**Locating the strain along [11-20] under uniaxial stress that yields a desired band gap for GaAlN2 (P3m1)**

Using VASP 6.6.1 with LAK, we search for the strain along [11-20] under uniaxial stress that brings the band gap of GaAlN2 (P3m1) to 3.93 eV within 0.01 eV. The structures used here were obtained from an earlier relaxation with LDA. Only the settings -2.25, -1.5, -0.75 and 0 % are admissible for the calculations.

A first calculation at −0.75 % returns 3.96 eV. Too high, but a single point leaves the direction open, so a second run follows at 0 %. It yields 3.98 eV. The wrong direction was taken, so the next run lies on the other side, at −2.25 %. It gives 3.90 eV. A straight line through the last two runs reaches the target at about −1.41 %. The nearest available setting, −1.5 %, gives 3.93 eV. The result is close enough to the target of 3.93 eV, so no further runs are needed.